## Screening of crystals of space group P-4m2 for a set lattice thermal conductivity at 300 K

This search looks among 9 crystals of space group P-4m2 for a lattice thermal conductivity at 300 K of 10.3 W/(m K), within 2.0 W/(m K), calculating one candidate at a time with PET-OMAD-S+D3(BJ) in UPET 0.3.1.

The table lists the mean atomic mass of each candidate, which is already known.

| candidate | mean atomic mass (u) |
|---|---|
| AlInAs2 | 72.91 |
| Al5GaAs6 | 54.51 |
| Al5GaSb6 | 77.93 |
| MgCdTe2 | 97.98 |
| B2SbAs | 54.58 |
| Al5GaP6 | 32.54 |
| Al2SbP | 51.67 |
| InAlSb2 | 96.33 |
| Be2TeSe | 56.15 |

In earlier results for crystals of space group P-4m2, crystals with a higher mean atomic mass mostly show a lower lattice thermal conductivity at 300 K, and the candidates are chosen accordingly.

Starting with MgCdTe2, the lattice thermal conductivity at 300 K comes out as 3.8 W/(m K). Too low. Next comes InAlSb2, whose mean atomic mass is lower at 96.33 u, and it gives 11.4 W/(m K). With the target of 10.3 W/(m K) met within the tolerance, this crystal is the one that was looked for.